The aim was to find the biaxial strain in the (11-20) plane at which the mean nearest-neighbour distance of InN (wurtzite) reached 2.1633 Å, within 0.0007 Å. Calculations with PBEsol in VASP were used to answer this. Runs were possible only at the following settings: -1, -0.5, 0, +0.5 and +1 %.

The search began at 0 %, which gave 2.1572 Å.

Because stretching a crystal usually moves its atoms apart, a result that was too low indicated which side to search next. The workflow ran +1 % and obtained 2.1635 Å.

The tolerance was met at this point, and the search ended.

Interpolated between the runs, the setting for exactly 2.1633 Å was about +0.968 %.